**Finding the share of Sb replaced by P that gives ScSb (rock salt) a chosen density**

The goal is the share of Sb replaced by P at which ScSb (rock salt) has a density of 5.65 g/cm³, to within 0.10 g/cm³. Each run uses PBEsol in Quantum ESPRESSO. The available settings are 0, 25, 50, 75 and 100 %. No others can be computed.

The first setting tried is 75 %. It yields 4.15 g/cm³. This is too low. With a single run the direction is unknown, so we test 25 % and get 5.22 g/cm³. Assuming a straight line through the last two runs, the target falls at about 5 %. The nearest setting, 0 %, gives 5.67 g/cm³. With 5.67 g/cm³, the run at 0 % meets the target of 5.65 g/cm³. In total, three runs were needed.